Biaxial strain in the (010) plane needed for Sc2SiGeO7 (Cm) to reach a target mean nearest-neighbour distance

The objective was a mean nearest-neighbour distance of 1.770 Å (tolerance 0.001 Å) for Sc2SiGeO7 (Cm), adjusted through the biaxial strain in the (010) plane. Runs were done in Quantum ESPRESSO with PBE. Runs were possible only at 0, +0.8, +1.6 and +2.4 %.

Run one was done at 0 % and gave 1.764 Å. Because stretching a crystal usually moves its atoms apart, and because the value so far was too low, the search continued with +1.6 %. This run gave 1.770 Å. The tolerance was met, and the search ended here.